Sequential PBEsol calculations in GPAW 26.7.0 are used to identify, among 11 crystals of space group P4/mmm that contain fluorine, a crystal with an elastic constant C11 of 334 GPa within 7 GPa.

Previously calculated formation energies for all candidates are as follows.

```
candidate	formation energy (eV/atom)
BaAlS2F	-2.0833
K4HF3	-2.0854
Al2GaF9	-3.1815
K2PtF4	-2.0846
HfTeF2	-2.4095
YH2F	-1.5041
Cs2CuBiF6	-2.1929
AlPbS2F	-1.4064
CsGeI2F	-1.4175
Tl2BrF	-1.0745
Cs2CuSbF6	-2.1670
```

For crystals of space group P4/mmm that contain fluorine, a lower elastic constant C11 is mostly found together with a higher formation energy, according to earlier results. Candidates are chosen accordingly.

For CsGeI2F, the first candidate, the calculated elastic constant C11 is 58 GPa. The last value lies below the target. Moving to a lower formation energy, HfTeF2 (-2.4095 eV/atom) is calculated, and 231 GPa is obtained. Linear estimate: formation energy of about -3.0001 eV/atom. Among the remaining candidates, Al2GaF9 (-3.1815 eV/atom) is nearest and yields 330 GPa. With this result, the crystal matching the target of 334 GPa is found.